The aim here is to find the thickness of a film with (10-10) faces at which Ti4Al2CN (P-3m1) has a surface energy of 2.331 J/m², give or take 0.010 J/m². Each run uses PBE in VASP. The available settings are limited to 5.3, 7.9, 10.5 and 13.1 Å.

First up is 7.9 Å, giving 2.495 J/m².

That is above the target, and a single run does not show which way to move, so a second run is made at 5.3 Å. It gives 2.337 J/m². Close enough to 2.331 J/m², so no further runs are needed.